Calculations with PET-OMat-S in UPET are used to find the share of Sn replaced by Si at which the volume per atom of Ge5Sn3 (Amm2) equals 24.1 Å³ within 0.4 Å³. Only the settings 0, 33.3, 50, 83.3 and 100 % are available for calculation, and no values in between can be run.

The first run, at 50 %, gives 25.4 Å³.
That lies above the target. To find the direction, a second run is made at 33.3 %, and it gives 26.5 Å³.
Drawing a straight line through the last two results puts the target near 70 %. The run at 83.3 %, the nearest setting, gives 23.4 Å³.
Between the adjacent settings 50 % and 83.3 % the result crosses 24.1 Å³, but neither lands within the tolerance, so no available setting fits. The nearest result is 23.4 Å³, from 83.3 %. A straight line through both results meets the target at roughly 72 %.